The aim is to establish, by r2SCAN calculations in VASP, the biaxial strain in the (001) plane at which the density of TaNb2AsO10 (Pm) equals 4.841 g/cm³ to within 0.010 g/cm³. For this study, calculations are possible at -2.25, -1.5, -0.75 and 0 % and at no other setting.

A first calculation at −2.25 % yields 4.869 g/cm³. It is known that stretching a crystal usually lowers its density. As the present value is too high, the next run uses −0.75 %, which returns 4.734 g/cm³. With the target bracketed by −2.25 % and −0.75 %, the next run was made at −1.5 %: 4.802 g/cm³. Neither −2.25 % nor −1.5 % gives a result within tolerance, although the target of 4.841 g/cm³ lies between them and no setting sits between the two. The closer of the pair is −2.25 %, with 4.869 g/cm³. Interpolating linearly gives an estimate of about −1.94 %.